The goal is to find, among 11 crystals of three elements, one with a minimum direct gap of 0.91 eV to within 0.10 eV. We compute the minimum direct gap candidate by candidate, using r2SCAN in the unnamed code. So we start from what earlier calculations give for the formation energy of each candidate:

```
candidate,formation energy (eV/atom)
HfSnS4 (I-4),-0.93
ZrHfO4 (Pmmn),-3.74
YNbO4 (C2/c),-3.47
In2HgS4 (P-42m),-0.62
CsPbBr3 (Pnma),-1.62
TiGe3O8 (Immm),-2.17
Ba3BiP (P-6m2),-0.97
Ba2SnO4 (Pnma),-2.46
ScNbO4 (I4_1/a),-3.34
Al3SbAs2 (I-4m2),-0.48
AlAgTe2 (P3m1),-0.30
```

Going by earlier results for crystals of three elements, those whose formation energy is higher mostly have a minimum direct gap that is smaller. That steers the next pick.

First up is Ba2SnO4, at 3.52 eV.

The value is too high. A crystal with a higher formation energy is taken next, AlAgTe2 (-0.30 eV/atom), and gives 0.87 eV.

So this is the crystal we were looking for.